PBEsol+DMFT calculations in w2dynamics, one candidate at a time, are used to find which of 10 crystals of three elements reaches a Sommerfeld coefficient of 0.874 mJ/(K²·mol of atoms) within 0.070 mJ/(K²·mol of atoms). All crystal structures had been relaxed with r2SCAN prior to these calculations. The DMFT results are for the paramagnetic state at 600 K.

Each candidate's quasiparticle mass enhancement, taken from earlier calculations, is listed in the table.

| candidate | structure | mass enhancement |
|---|---|---|
| Mo3PbO8 | Immm | 2.2 |
| SrNiGe3 | I4mm | 1.1 |
| ZrTiC2 | P-3m1 | 1.0 |
| InAu2Pd | I-4m2 | 1.0 |
| Al3CuRu2 | P4/mmm | 1.1 |
| AgPd2Sn | P4/mmm | 1.0 |
| TaCo2Si2 | I4/mmm | 1.2 |
| TiTa3C4 | Pm-3m | 1.0 |
| TiCoN2 | P3m1 | 1.8 |
| HfNi2Si2 | I4/mmm | 1.1 |

The choice is guided by earlier results for crystals of three elements: those with a larger quasiparticle mass enhancement mostly have a larger Sommerfeld coefficient.

1. First, TiCoN2 is calculated: 2.356 mJ/(K²·mol of atoms).
2. Too high. A smaller quasiparticle mass enhancement is needed, so TaCo2Si2 (quasiparticle mass enhancement 1.2) is calculated, giving 1.194 mJ/(K²·mol of atoms).
3. This is too high, so a crystal with a smaller quasiparticle mass enhancement follows: SrNiGe3 (1.1), giving 0.910 mJ/(K²·mol of atoms).

This crystal fulfils the requirement, and the search is complete after three runs.